Which of 8 crystals that contain nitrogen has a density of states near the Fermi level of 0.30 states/eV per atom, to within 0.02 states/eV per atom? We calculate the density of states near the Fermi level for one candidate at a time, using rSCAN in GPAW. The calculations were done on structures relaxed beforehand with a separate method, PBE. For each candidate we already know the mean atomic mass, as shown in the following table.

```json
[
  {"candidate": "B4SbN3", "structure": "P-43m", "mean atomic mass (u)": 25.88},
  {"candidate": "WN", "structure": "WC type", "mean atomic mass (u)": 98.92},
  {"candidate": "Ga2AsN", "structure": "P3m1", "mean atomic mass (u)": 57.09},
  {"candidate": "WN", "structure": "wurtzite", "mean atomic mass (u)": 98.92},
  {"candidate": "ZrN", "structure": "rock salt", "mean atomic mass (u)": 52.62},
  {"candidate": "HfN", "structure": "rock salt", "mean atomic mass (u)": 96.25},
  {"candidate": "GaInAsN", "structure": "Pmm2", "mean atomic mass (u)": 68.37},
  {"candidate": "Hf2CrN3", "structure": "P-3m1", "mean atomic mass (u)": 75.17}
]
```

The search is guided by a trend seen in earlier results for crystals that contain nitrogen. In these, the ones with a higher mean atomic mass mostly have a higher density of states near the Fermi level as well.

The search opens with Ga2AsN, whose density of states near the Fermi level is 0.12 states/eV per atom. Since the result is too low, we choose Hf2CrN3, whose mean atomic mass of 75.17 u is higher. The calculation gives 0.29 states/eV per atom. This crystal is therefore the one we were looking for.